The aim is a volume per atom of 15.446 Å³ for TiTaSiGe (Pmm2), with a tolerance of 0.009 Å³. The required strain along [010] under uniaxial stress is located by a series of PBEsol calculations in VASP. The settings considered here are restricted to -2, -1, 0, +1 and +2 %.

A first calculation at 0 % gives 15.493 Å³. It is known that stretching a crystal usually gives it more volume. With the current value too high, the calculation was therefore repeated at -1 %, which yielded 15.445 Å³. This lies within the tolerance, and the search was concluded after two runs. An exact value of 15.446 Å³ would correspond, by interpolation between the runs, to roughly -0.98 %.